## Selecting from crystals that contain oxygen by density

We seek, among 15 crystals that contain oxygen, one with a density of 7.2 g/cm³ (tolerance 0.2 g/cm³). Candidates are calculated one by one with MACE-MPA-0 in MACE. For every candidate the mean atomic mass is known in advance:

```
candidate,structure,mean atomic mass (u)
HfTi2WO8,P2,49
NbAg2AuO4,P-6m2,71
Ge2Sn3O10,Cmmm,44
AlCdAuO4,R3m,57
KHf2AlO6,P4/mmm,52
GaBSO2,Ima2,29
Sr2HfPbO6,P4/mmm,66
Li3AlMo2As2O14,P-1,28
SrZrO3,cubic perovskite,45
CaV4Mn3O12,Im-3,30
ScIn3O6,R32,49
MnFeBi2O6,R-3,62
SrAl2B2O7,R32,23
Ba2Ca2HfTi3O12,P-4,43
Sr2CuWO6,I4/m,52
```

In earlier results for crystals that contain oxygen, the mean atomic mass and density mostly rise together, a higher mean atomic mass going with a higher density. This shapes the choice. Starting with ScIn3O6, the calculated density is 6.2 g/cm³. Too low. We therefore take AlCdAuO4, whose mean atomic mass is higher (57 u), and obtain 7.4 g/cm³. We have found the crystal matching 7.2 g/cm³, after two runs.